**AlGaPN (R3m): the pressure needed for a wanted lattice parameter c**

At which pressure does the lattice parameter c of AlGaPN (R3m) reach 17.6098 Å, within 0.0200 Å? I answer this with PET-OMat-S calculations in UPET. The settings I can compute are limited to 0, 2.5, 5 and 10 GPa.

Run one, at 0 GPa: 17.6524 Å.

So far the result is too high. Because pressure usually shortens the lattice parameters, the next run used 5 GPa. It gives 17.4625 Å.

With the target between the values at 0 GPa and 5 GPa, I choose 2.5 GPa next. The result is 17.5517 Å.

I stop here without a hit. The target, 17.6098 Å, falls between the results for the adjacent settings 0 GPa and 2.5 GPa, and neither result is close enough. I record 0 GPa as the closest, with 17.6524 Å, and a linear estimate of about 1.1 GPa for the point where 17.6098 Å would be reached.